**Finding a wanted maximum zone-centre phonon frequency without LO shift within crystals of four elements**

The target was a maximum zone-centre phonon frequency without LO shift of 977.20 cm⁻¹, within 20.00 cm⁻¹, among 12 crystals of four elements. Calculations used SevenNet-0+D3(BJ) in SevenNet, one candidate at a time. The table below gives the known mean atomic mass of every candidate.

| candidate | structure | mean atomic mass (u) |
|---|---|---|
| InCdAsTe | R3m | 107 |
| Mg2Zn3Cd2S7 | R3m | 50 |
| BiSb3Te3S3 | Cm | 105 |
| Sc2Cd3SnO8 | Cm | 48 |
| Ba2TaAlO6 | Fm-3m | 58 |
| ZrSiN2O | Cc | 33 |
| RbKBi2F8 | P2/m | 58 |
| BaAl2SnO6 | R32 | 41 |
| BiSbTe2S | R3m | 124 |
| Na3AlGeSe | Ima2 | 41 |
| HfSn3SeS7 | P3m1 | 70 |
| LaLuY2O6 | P3m1 | 59 |

The search drew on earlier results for crystals of four elements, in which a higher mean atomic mass mostly coincided with a lower maximum zone-centre phonon frequency without LO shift.

The first candidate was InCdAsTe, with a calculated maximum zone-centre phonon frequency without LO shift of 192.74 cm⁻¹.

Below target, so the search moved to a lower mean atomic mass: ZrSiN2O (33 u) gave 988.83 cm⁻¹.

This crystal met the target, so the search stopped here.